# The bulk modulus of crystals that contain oxygen: a targeted search

Among 12 crystals that contain oxygen, a crystal is sought whose bulk modulus equals 130.7 GPa to within 4.0 GPa. Candidates are calculated one after the other with MACE-MPA-0 in MACE 0.3.16. The following table lists the formation energy of the candidates, taken from earlier calculations.

| candidate | formation energy (eV/atom) |
|---|---|
| Hf4TiSiGeSnO16 (Pmmm) | -2.961 |
| GdGa2InO6 (Cm) | -2.238 |
| Zr4Al2CO (P312) | -1.063 |
| LuYAl2O6 (Imm2) | -3.452 |
| MgZn2Cu2O5 (R3m) | -1.378 |
| Zr3Hf2Pb5O15 (R3m) | -2.649 |
| Mg5ZnO6 (P4/mmm) | -2.601 |
| K3NaTe2O6 (P-3) | -1.640 |
| LiHgO (P4/mmm) | -0.924 |
| LuAuO2 (P6_3/mmc) | -2.438 |
| MgGeSn2O6 (R3) | -1.803 |
| TiRuSb2O6 (C2/m) | -1.499 |

In earlier results for crystals that contain oxygen, the formation energy and the bulk modulus mostly move in opposite directions: a higher formation energy goes with a lower bulk modulus. This is used to select candidates.

The search begins with Hf4TiSiGeSnO16, which gives 199.6 GPa. This is too high, so a crystal with a higher formation energy is taken next: MgGeSn2O6, whose formation energy is -1.803 eV/atom. It gives 126.1 GPa. Since the value is too low, a candidate with a lower formation energy follows, namely GdGa2InO6 with -2.238 eV/atom. The calculation gives 110.4 GPa. Against the rule of thumb, GdGa2InO6 lies further from the target than the previous candidate. The formation energy alone therefore does not determine the result, and the search proceeds. With the value too low, Mg5ZnO6 is chosen next for its lower formation energy of -2.601 eV/atom. Its result is 152.3 GPa. A straight line through the last two results puts the target at a formation energy of about -2.414 eV/atom. Of the remaining candidates, LuAuO2 comes nearest (-2.438 eV/atom), and it gives 131.8 GPa. This identifies the crystal sought, after five runs.